The biaxial strain in the (001) plane at which La4ZnAs4O (P-43m) reaches a target mean nearest-neighbour distance

We determine the biaxial strain in the (001) plane at which La4ZnAs4O (P-43m) has a mean nearest-neighbour distance of 2.4339 Å. The tolerance is 0.0010 Å. Calculations use SevenNet-l3i5+D3(BJ) as implemented in SevenNet 0.13.0. Calculations are available only at -3, -1.5, 0, +1.5 and +3 %.

We begin with 0 %, which gives 2.4232 Å. The result to date is too low. The next step follows from the fact that stretching a crystal usually moves its atoms apart. Setting +1.5 % gives 2.4301 Å.

The last two runs define a straight line. This line meets the target at about +2.3 %. We use +3 %, the nearest available setting, and obtain 2.4374 Å. Settings +1.5 % and +3 % are adjacent, and their results enclose the target of 2.4339 Å. Neither is within the tolerance. The search therefore ends without a match. The nearest result is 2.4374 Å, obtained with +3 %. Interpolation suggests about +2.3 %.